### The maximum zone-centre phonon frequency without LO shift across crystals of three elements and the search for a chosen value

Among 16 crystals of three elements, the search is for a crystal with a maximum zone-centre phonon frequency without LO shift of 386 cm⁻¹, within 20 cm⁻¹, and the candidates are taken one by one and calculated with PET-OMat-S using UPET. Already known for each candidate is the mean atomic mass, which the following table lists.

| candidate | structure | mean atomic mass (u) |
|---|---|---|
| AlCuO2 | R-3m | 31 |
| AlCo3Pb2 | I4/mmm | 103 |
| Cu2AgSn | F-43m | 88 |
| MgPbS2 | P3m1 | 74 |
| TiGaAu | half-Heusler | 105 |
| TiVO4 | P2 | 27 |
| LaAl2Co | Cmmm | 63 |
| FeCo2Ni | P3m1 | 58 |
| ZnRuB4 | Pmm2 | 35 |
| TiGeC2 | P6_3mc | 36 |
| Ti3NbSi4 | Pmm2 | 44 |
| ZnPbS2 | R3m | 84 |
| TaSiGe2 | P-4m2 | 89 |
| Ni3Cu5Pt2 | C2/m | 88 |
| Co4RuSi10 | I4/mmm | 41 |
| Ti5Nb2N7 | C2/m | 37 |

Among crystals of three elements, a higher mean atomic mass has mostly gone together with a lower maximum zone-centre phonon frequency without LO shift in earlier results, which provides a guide for the search. Starting with Ti5Nb2N7, the calculation gives a maximum zone-centre phonon frequency without LO shift of 596 cm⁻¹. With the value too high, the next choice is LaAl2Co, which has a higher mean atomic mass of 63 u and gives 352 cm⁻¹. A straight line through the last two results puts the target at a mean atomic mass of about 59 u. Among the remaining candidates, FeCo2Ni comes nearest, with 58 u, and it gives 280 cm⁻¹. The result for FeCo2Ni moved away from the target, contrary to the rule of thumb, which shows that the mean atomic mass is not all that counts. The search nevertheless continues. With the value too low, the next choice is Ti3NbSi4, which has a lower mean atomic mass of 44 u and gives 406 cm⁻¹. The search therefore ends with this crystal, which matches the target of 386 cm⁻¹ after four runs.